The aim was to find, among 12 crystals of space group R-3m, one whose shear modulus is 168.9 GPa to within 6.0 GPa, calculating candidates one after another with PET-OMat-S in UPET. Earlier calculations give the volume per atom of each candidate, listed below.

| candidate | volume per atom (Å³) |
|---|---|
| Ta3Nb2C5 | 11.308 |
| Zr2Hf2TiN5 | 11.482 |
| Ge5TeSe2S2 | 22.461 |
| Mn3Fe5Pt2 | 12.212 |
| Zr3TaC4 | 12.529 |
| CaP2C | 27.491 |
| CuPTe2 | 21.965 |
| CoCu2Ag | 13.233 |
| TaAgN2 | 13.680 |
| Co3Ni2Si10 | 12.915 |
| ZrNb6N7 | 11.215 |
| Y5P2N3 | 17.617 |

Among crystals of space group R-3m, a larger volume per atom has mostly gone with a lower shear modulus in earlier results, and this guides which candidate to try.

We started with Y5P2N3, which gives 76.6 GPa. Too low, so a smaller volume per atom was needed next. Ta3Nb2C5, with a volume per atom of 11.308 Å³, yields 168.6 GPa. The target, 168.9 GPa, is thus matched within the tolerance, and the search ends with this crystal after two runs.